At which strain along [010] under uniaxial stress does As2Se3 (C2/m) reach a uniaxial stress of 1.8 GPa, within 0.2 GPa? We answer this with r2SCAN+D3(BJ) calculations in VASP. Runs can only be done at -2, -1, +1 and +2 %.

Starting at -2 %, the calculation yields -2.0 GPa. The value so far is too low. Since more stretching needs more tensile stress, the next run uses -1 %, which gives -1.0 GPa. From a straight line through the two latest results, the target should lie near +1.8 %. The closest setting, +2 %, gives 1.8 GPa. The target of 1.8 GPa is thus met within the tolerance after three runs.